# Control of the biaxial strain in the (100) plane to set the volume per atom of PtS (P4_2/mmc)

Calculations with PBEsol (VASP 6.6.1) are used to find the biaxial strain in the (100) plane that brings the volume per atom of PtS (P4_2/mmc) to 18.010 Å³, within 0.060 Å³. Calculations are available only at the following settings: -3, -1.5, 0, +1.5 and +3 %.

The first run, at 0 %, gives 18.308 Å³. The current value is too high. Since stretching a crystal usually gives it more volume, the next run uses -1.5 % and gives 18.025 Å³. The setting -1.5 % yields 18.025 Å³, which satisfies the target of 18.010 Å³. Two runs were needed.